Finding the biaxial strain in the (100) plane that gives ZrHfSn2Pb4O12 (Amm2) a wanted volume per atom

Question: at what biaxial strain in the (100) plane is the volume per atom of ZrHfSn2Pb4O12 (Amm2) equal to 14.061 Å³, within 0.020 Å³? Method: PET-OMAD-S calculations with UPET 0.3.1. The choice is limited to -1, -0.5, 0, +0.5 and +1 %, the only settings at which runs can be made.

The search begins at 0 %, which gives 13.964 Å³. So far the result is too low. We know that stretching a crystal usually gives it more volume, so we move to +1 % and get 14.158 Å³.

From the last two runs, a linear estimate puts the target at about +0.50 %. At +0.5 %, the nearest available setting, the result is 14.060 Å³. This is within the tolerance, so the search stops here.